**Which biaxial strain in the (0001) plane puts the density of CaLiP (P-62m) where we want it**

To find the biaxial strain in the (0001) plane that brings the density of CaLiP (P-62m) to 2.330 g/cm³ (within 0.005 g/cm³), I ran a series of PBEsol calculations with Quantum ESPRESSO 7.5. The choice is limited to -1, 0, +1 and +2 %, so any answer has to be one of those.

Starting at 0 %, the run gives 2.294 g/cm³. At this point the result is too low. The physics helps here: stretching a crystal usually lowers its density. So -1 % is the sensible next step, and it returns 2.330 g/cm³. That meets the target within the tolerance, and the search ends here.